### Finding the biaxial strain in the (0001) plane at which Ga8As4P3N (R3m) attains a chosen density

I sought the biaxial strain in the (0001) plane at which the density of Ga8As4P3N (R3m) reaches 5.043 g/cm³ within 0.008 g/cm³, using PBEsol calculations in the unnamed code. Calculations can be carried out only at the following settings: -0.75, 0, +0.75 and +1.5 %.

My first run used +1.5 % and gave a value of 4.869 g/cm³. Given that stretching a crystal usually lowers its density, and that the value so far was too low, the appropriate next setting was +0.75 %. At this setting I found 4.925 g/cm³. A straight line through the last two runs reaches the target at about -0.83 %. The nearest available setting is -0.75 %, which gave 5.039 g/cm³. With this value inside the tolerance, I stopped the search after three runs in total.

The table below lists all the runs described above in the order in which I carried them out.

```
strain (%)  density (g/cm³)
1.5                   4.869
0.75                  4.925
-0.75                 5.039
```